At which pressure does the lattice parameter a of Al3InN4 (P3m1) reach 3.15 Å, within 0.01 Å? This is answered by calculations with PET-OMat-S in UPET 0.3.1. Within this protocol, a run can be made at each of 0, 5, 10 and 15 GPa, and at no setting outside this list.

The first run, at 0 GPa, gives 3.23 Å. The value so far is too high. Since pressure usually shortens the lattice parameters, the next run moves to 10 GPa, which gives 3.17 Å. A straight line through the last two runs reaches the target at about 13.3 GPa. The nearest available setting is 15 GPa, which gives 3.15 Å. That is within the tolerance, and no further run is needed.